Tuning the mean nearest-neighbour distance of Na2CrO4 (Cmcm) by share of Na replaced by Li

This search seeks the share of Na replaced by Li for which Na2CrO4 (Cmcm) has a mean nearest-neighbour distance of 1.774 Å, with a tolerance of 0.005 Å. Each run is a PBEsol calculation performed in VASP 6.6.1. Within this study, a crystal can be evaluated at 0, 25, 50, 75 and 100 % only.

The first run, at 50 %, gives 1.795 Å. As the result exceeds the target and its dependence on the setting is not yet known, a second point is taken at 0 %, which gives 1.840 Å.

Drawing a straight line through the two most recent points, one expects the target at roughly 73 %. The run at 75 %, the nearest available setting, gives 1.774 Å. The result lies within the tolerance, so the search is concluded.